Among 12 crystals of space group I-4 that contain oxygen, we look for one with a Young's modulus of 59 GPa, to within 9 GPa. Calculations use PBEsol in Quantum ESPRESSO 7.5, one candidate per run. Earlier calculations give the following values of formation energy for the candidates:

```
candidate   formation energy (eV/atom)
LiAlGeO4                         −2.30
AlPO4                            −2.70
ZrHfSiGeO8                       −2.96
RbKTc2O8                         −1.76
TiSiO4                           −2.95
RbK2TaO8                         −1.49
BeSO4                            −1.94
ZrHfTiGeO8                       −3.04
Hf2SiGeO8                        −2.99
Ca2WMoO8                         −2.65
BPO4                             −2.41
WMoPb2O8                         −1.90
```

Earlier results for crystals of space group I-4 that contain oxygen show that those with a higher formation energy mostly have a lower Young's modulus. We use this to guide the choice. Candidate one: ZrHfTiGeO8. Result: 142 GPa. The value is above the target. A higher formation energy is therefore sought, and BPO4 (−2.41 eV/atom) is calculated next, giving 132 GPa. That result is too high, so a crystal with a higher formation energy comes next: BeSO4, whose formation energy is −1.94 eV/atom. It gives 74 GPa. The linear estimate from the last two results points to a formation energy near −1.82 eV/atom. The nearest remaining crystal is RbKTc2O8 (−1.76 eV/atom), which gives 27 GPa. A straight line through the last two results puts the target at a formation energy of about −1.88 eV/atom. Of the remaining candidates, WMoPb2O8 comes closest, with −1.90 eV/atom, and gives 70 GPa. The search comes up empty this time. Every result so far, together with the rule we followed, points to a formation energy between −1.90 eV/atom and −1.76 eV/atom for the wanted crystal. Yet no untried candidate has a value in that window. WMoPb2O8 came closest, with 70 GPa.